# Screening crystals with the bcc structure by elastic constant C12

Calculations with SevenNet-l3i5 in SevenNet are used, one candidate at a time, to find which of 10 crystals with the bcc structure reaches an elastic constant C12 of 209.2 GPa, allowing 9.0 GPa. The following table gives, for each candidate, the volume per atom obtained in earlier calculations.

```
candidate	volume per atom (Å³)
W	16.22
Ca	41.95
Au	18.29
Sr	51.62
Li	20.12
Mn	11.01
In	27.83
Sn	27.88
Fe	11.48
Mo	15.95
```

Earlier results for crystals with the bcc structure show that those with a larger volume per atom mostly have a lower elastic constant C12, and this guides the choice of candidates.

1. The first candidate is In, with a calculated elastic constant C12 of 35.0 GPa.
2. As the result is too low, the search moves to a smaller volume per atom and takes Mn (11.01 Å³), which comes out at 231.4 GPa.
3. A linear estimate through the previous two points places the target at a volume per atom near 12.91 Å³. Of the untried candidates, Fe with 11.48 Å³ lies closest and comes out at 87.3 GPa.

The search ends here without a match. Taken together, the results so far and the rule that guided the search place the volume per atom of the wanted crystal between 11.01 Å³ and 11.48 Å³, yet none of the untried candidates falls in that range. The closest value found was that of Mn, at 231.4 GPa.